### Finding the share of Ag replaced by Pb that gives Ag5HgSn2 (Pm) a target lattice parameter a

Target: a lattice parameter a of 5.42 Å ± 0.06 Å for Ag5HgSn2 (Pm). The setting varied is share of Ag replaced by Pb, and each run is an r2SCAN calculation in the unnamed code. The available settings are limited to 0, 5, 10 and 20 %.

Run 1 is at 10 % and gives 5.93 Å.

This is too high, and a single run does not show which direction to take, so a second run is made at 5 %. It gives 5.81 Å.

The last step went in the right direction but not far enough, so the next run is at 0 %, further on. It gives 5.43 Å.

The value is accepted, being within the tolerance, and the search ends.